Which of 12 crystals that contain phosphorus has a minimum direct gap of 2.3 eV, within 0.1 eV? We calculate the minimum direct gap one candidate at a time with r2SCAN0 in VASP 6.6.1. We relax the crystal structures with PBEsol before these calculations. We start from the mean atomic mass, already known for all candidates:

```
candidate	structure	mean atomic mass (u)
InP	zinc blende	72.90
Li3P	Fm-3m	12.95
Al3AsP2	P3m1	36.30
Ga2InP3	P3m1	57.86
AlInP2	P-4m2	50.94
AlInAsP	Pmm2	61.92
Al6Sb2AsP3	Pm	47.77
KMgP	P4/nmm	31.46
Al2AsP	R3m	39.96
AgPO3	R3m	37.37
In2AsP	R3m	83.88
In6SbAs2P3	P-4m2	87.79
```

The choice of candidates follows earlier results for crystals that contain phosphorus, in which those with a higher mean atomic mass mostly show a smaller minimum direct gap.

1. We begin with Ga2InP3 and obtain a minimum direct gap of 2.9 eV.
2. Too high, so we pick AlInAsP, with a higher mean atomic mass of 61.92 u, and get 2.5 eV.
3. We need a lower result, so we take InP, with a higher mean atomic mass of 72.90 u. The calculation gives 2.4 eV.

We reach the target with InP at 2.4 eV, after three runs in all.